We look among 13 crystals that contain magnesium for one with a band gap of 6.28 eV, within 0.09 eV. The band gap is calculated with LDA in GPAW 26.7.0, one candidate after another. The crystal structures used here had been relaxed beforehand with PBE.

For every candidate we already know the mean atomic mass, as given in the following table.

| candidate | structure | mean atomic mass (u) |
|---|---|---|
| MgZnSe2 | P6_3mc | 61.9 |
| MgMoPb2O6 | I4/m | 63.1 |
| MgF2 | Pa-3 | 20.8 |
| MgTe | P6_3mc | 76.0 |
| Mg2Cu3Au | R-3m | 72.7 |
| MgCr6Al2GaAs3 | P-6m2 | 52.7 |
| MgHg2SeS2 | P3m1 | 94.8 |
| MgTiO3 | I4/mcm | 24.0 |
| MgCd4Se2S3 | Cm | 72.8 |
| MgCo4Ge | P-6m2 | 55.4 |
| MgZnO2 | R3m | 30.4 |
| MgSn3Pb2S6 | P4/mmm | 82.3 |
| MgCd2O3 | Cm | 49.5 |

To guide the choice, we rely on earlier results for crystals that contain magnesium: in these, a higher mean atomic mass is mostly found together with a smaller band gap.

We begin with MgCd4Se2S3, whose band gap comes out at 0.00 eV. The result lies below the target, and we therefore turn to a crystal with a lower mean atomic mass: MgF2, whose mean atomic mass is 20.8 u. It gives 6.34 eV. The result agrees with the target within the tolerance, so the search ends with this crystal.